## How to tune the lattice parameter a of MgAg (CsCl type) through the pressure

Here we search for the pressure that gives MgAg (CsCl type) a lattice parameter a of 3.126 Å, to within 0.008 Å. The calculations are done with PBEsol, using VASP 6.6.1. It helps to know from the start that runs are possible only at 0, 5, 10 and 15 GPa and at no setting in between.

Our first calculation is at 0 GPa, and the result is 3.283 Å. At this point the result is too high. Here a basic fact helps us: pressure usually shortens the lattice parameters. Following it, we choose 5 GPa for the next run and obtain 3.218 Å. If we draw a straight line through the last two results, it meets the target at roughly 12.1 GPa. We take the closest available setting, 10 GPa, and get 3.168 Å. A straight line through the last two runs reaches the target at about 14.2 GPa. The nearest setting available is 15 GPa, and it gives 3.126 Å. This is within the tolerance, so we stop. In total the search needed four runs.